Which share of As replaced by P gives CaAgAs (P-62m) a lattice parameter a of 7.17 Å? The tolerance is 0.01 Å. Runs with SevenNet-0 in SevenNet settle this. The permitted settings are 0, 33.3, 66.7 and 100 %. Runs at other settings are not possible.

Starting at 100 % gives a value of 7.08 Å. The opening run used the extreme setting at one end. Its value lay below the target. The remaining candidates all lie on one side of it. Of these, 33.3 % comes next. It yields 7.19 Å. The results at 33.3 % and 100 % bracket the target. A run at 66.7 % lies between them. Its value is 7.13 Å. The results for 33.3 % and 66.7 % straddle 7.17 Å. The two settings are neighbours, so no setting lies between them. Neither result is close enough. The closest setting is 33.3 %, with a value of 7.19 Å. The target would be reached at about 44 % on a straight line.